Finding a crystal with the wanted effective electron mass among crystals of three elements

Using GLLB-SC in GPAW 26.7.0, we go through 9 crystals of three elements one at a time, looking for an effective electron mass of 0.161 mₑ within 0.030 mₑ. The crystal structures had been relaxed beforehand, using HSE06.

Here is the band gap for each candidate, taken from earlier calculations.

```
candidate         band gap (eV)
ZnGeP2 (P-4m2)             0.63
Hf3Si3N8 (C2)              3.64
CuScO2 (R-3m)              4.37
Ca2SiO4 (I4/mmm)           8.06
Ga2SiSe (I-42d)            1.86
AlCuTe2 (I-42d)            2.42
ZnSiP2 (P-4m2)             1.57
Y2C3N6 (C2/m)              4.98
VInO4 (I4_1/a)             3.33
```

Earlier results give a guide for crystals of three elements: when the band gap is larger, the effective electron mass is mostly larger as well.

First up is Ca2SiO4, with an effective electron mass of 0.697 mₑ. Too high, so we move to a smaller band gap and try Y2C3N6 (4.98 eV), which gives 0.937 mₑ. Contrary to the tendency, the result for Y2C3N6 moves away from the target. Other factors besides the band gap matter, and we go on. Since the result is above the target, we pick ZnGeP2, with a smaller band gap of 0.63 eV. Result: 0.176 mₑ. This crystal meets the target, and we stop after three runs.